We used SevenNet with SevenNet-l3i5 to work out which strain along [001] under uniaxial stress gave SrCaZr2O6 (I-42m) a mean nearest-neighbour distance of 2.184 Å, allowing 0.002 Å either way. Only the settings -2, -1, 0, +1 and +2 % are admissible for the calculations.

The first run, at 0 %, gave 2.201 Å. Since stretching a crystal usually moves its atoms apart, and our value was too high, we went to -1 % next. It came out at 2.192 Å. From the last two runs, a linear estimate gave about -1.9 %. We could not run exactly there, so we took -2 % and got 2.183 Å. That fell inside the tolerance, and we were done after three runs.